**A crystal with a chosen volume per atom from among crystals that contain scandium**

Which of 14 crystals that contain scandium has a volume per atom of 11.52 Å³, within 0.30 Å³? Calculations with AM05 in VASP 6.6.1 answer this, one candidate at a time. For guidance we have the mean atomic mass of each candidate, which is known in advance and given in the following table.

```
candidate       structure  mean atomic mass (u)
ScInN2               R-3m                    47
Sc3Al3Ga2Pt         P-62m                    61
ScAuSi       half-Heusler                    90
Sc2BC2             I4/mmm                    25
ScGa3          Cu3Au type                    64
ScRu            CsCl type                    73
YSc2InN4             Cmmm                    44
ScVO4            I4_1/amd                    27
ScAlO3                R3c                    24
Sc2GaC2            I4/mmm                    37
Sc4GaN5              R-3m                    32
ScGaN2             P4/mmm                    36
YSc2In2N5            R-3m                    48
Sc2CO               P-6m2                    29
```

Previous calculations on crystals that contain scandium indicate that the volume per atom is mostly larger where the mean atomic mass is higher. This relation, limited to crystals that contain scandium, is used to choose the next candidate.

A first calculation, for YSc2InN4, gives 12.36 Å³. The value is above the target, and the next candidate is therefore Sc2GaC2, whose mean atomic mass of 37 u is lower. Its result is 13.42 Å³. The result for Sc2GaC2 departs from the target, against the rule of thumb, which makes clear that the mean atomic mass is not all that counts. The search proceeds nonetheless. Being too high, this points towards a lower mean atomic mass. The candidate ScAlO3, with a mean atomic mass of 24 u, gives 9.77 Å³. A linear estimate through the last two points gives a mean atomic mass of about 30 u for the target. The remaining candidate closest to this is Sc2CO, with 29 u, and the calculation gives 13.79 Å³. This is too high, so a crystal with a lower mean atomic mass comes next: Sc2BC2, whose mean atomic mass is 25 u. It gives 11.55 Å³. This meets the target 11.52 Å³ within the tolerance, and the search among the crystals concludes after five runs.